# Finding the pressure that gives Al2Pt (antifluorite) a chosen volume per atom

The task was to set the pressure so that Al2Pt (antifluorite) had a volume per atom of 16.69 Å³, within 0.03 Å³. Calculations with AM05 in SIESTA answered it. The answer had to come from runs at 0, 1.5, 3 and 4.5 GPa. Those were the only settings allowed.

The first run was at 1.5 GPa. It gave 17.01 Å³.

So far the result was too high. It is known that pressure lowers the volume per atom. That pointed to 4.5 GPa as the next setting. The run gave 16.68 Å³.

The target was 16.69 Å³, and this result fell within the tolerance. The search ended.